## Target band gap: candidates from crystals of four elements

Aim: find among 13 crystals of four elements one whose band gap is 2.0 eV, within 0.2 eV. Candidates are run one by one with HSE06 in VASP. The crystal structures had been relaxed beforehand with r2SCAN.

Each candidate's mean atomic mass is already on hand and is given in the table below.

```
candidate             mean atomic mass (u)
KAlC2O6 (R-3)                        18.61
Sr2MgWO6 (Fm-3m)                     47.94
LaNb2AlO8 (Cm)                       39.97
GaB2As2P (P3m1)                      45.36
Li2ScAsS4 (C2/m)                     32.75
CdSiAsP (I2_12_12_1)                 61.60
KLaRu2O6 (Imm2)                      47.61
MnGaTe2I (P2/m)                     101.35
Li2ZrTeO6 (R3)                       32.87
ZrPt2SnS8 (C2/m)                     71.38
Sc2GeTe3Se (Imm2)                    89.19
BaYSe2F (P4/mmm)                     80.64
MgZn5Cd2O8 (Pm)                      44.00
```

Previous results suggest that, for crystals of four elements, the band gap is mostly smaller where the mean atomic mass is higher. Candidates are picked with this in mind.

First up is Sr2MgWO6, which gives 4.1 eV. As the result is above the target, the next candidate should have a higher mean atomic mass. ZrPt2SnS8, at 71.38 u, comes out at 1.4 eV. By a linear estimate the target sits at a mean atomic mass of about 66.17 u, so the next candidate is CdSiAsP, with 61.60 u, the nearest of those left. Result: 1.9 eV. That is the one. Three runs in all.